### Search over biaxial strain in the (0001) plane for a chosen basal-plane Drude plasma energy of MoB2 (R-3m)

For MoB2 (R-3m), the biaxial strain in the (0001) plane is sought at which the basal-plane Drude plasma energy comes to 5.461 eV (within 0.003 eV). Calculations with r2SCAN in the unnamed plane-wave code were used for this. It should be kept in mind that calculations are possible at 0, +0.5, +1 and +1.5 % and at no other settings.

The initial run was done at 0 % and yields 5.550 eV.

The first run was made at an extreme of the available settings, and its result was too high. Only settings on one side therefore remain, so +0.5 % was tried next. This gave 5.509 eV.

From a straight line through the two most recent results, the target should be met near +1.09 %. The run was made at +1 %, the nearest possible setting, giving 5.462 eV.

The result is close enough to the target of 5.461 eV, and three runs were needed in total.